A series of PET-MAD-S 1.6 calculations with UPET was used to identify the share of Li replaced by Na at which the mean nearest-neighbour distance of LiF (rock salt) comes to 2.00 Å, within 0.01 Å. Calculations are available only at the following settings: 0, 25, 75 and 100 %.

The first setting, 75 %, gives a value of 2.25 Å. As the result lies above the target and a single run does not indicate which way to proceed, we tried 100 %, which gives 2.30 Å.

The last step went in the wrong direction, so the next run was made on the other side, at 25 %. It gives 2.11 Å. Since the last step was in the correct direction but insufficient, we continued to 0 %, which gives 2.00 Å. With the target of 2.00 Å reproduced within the tolerance, the search is complete.